The biaxial strain in the (001) plane that gives Nb3Si (Pm-3n) a chosen density

For Nb3Si (Pm-3n), the density depends on biaxial strain in the (001) plane. The aim is a value of 8.018 g/cm³, within 0.010 g/cm³. The calculations are done with PBEsol in VASP. The settings at which a calculation may be performed are restricted to -2.25, -1.5, -0.75 and 0 %.

A first calculation at -2.25 % gives 8.091 g/cm³. So far the result was too high. It is known that stretching a crystal usually lowers its density. That pointed to -0.75 % as the next setting. The run gave 7.952 g/cm³. A linear estimate puts the target near -1.46 %. The nearest setting available is -1.5 %. There the result is 8.022 g/cm³. This result is within the tolerance. In total the search used three runs.